The aim is to find the pressure giving Fe5Co2Ni2Pd (P4/mmm) a lattice parameter a of 2.965 Å, accurate to 0.002 Å. Each run is a PBE calculation in VASP. The runs are restricted to 0, 2, 4 and 6 GPa. No other settings can be used.

The search begins with a run at 4 GPa, giving 2.953 Å. As pressure usually shortens the lattice parameters, and the result so far is too low, 2 GPa is tried next. It yields 2.964 Å. This meets the target of 2.965 Å within the tolerance, so no further runs are needed.